Calculations with PBE, run in Quantum ESPRESSO 7.5, are used to find the pressure that gives In3CuAg2Au9 (P3m1) a density of 13.5 g/cm³ within 0.1 g/cm³. The available settings are limited to 0, 2, 4, 6 and 8 GPa, and no runs can be made at other values.

A first run is made at 0 GPa. It gives 12.8 g/cm³. As pressure raises the density, and the present result is too low, the setting 4 GPa lies on the appropriate side. Its run gives 13.3 g/cm³. The last two runs, joined by a straight line, point to about 5.6 GPa. At 6 GPa, the nearest setting available, the result is 13.6 g/cm³. Since this is within the tolerance, the search is closed, having taken three runs in total.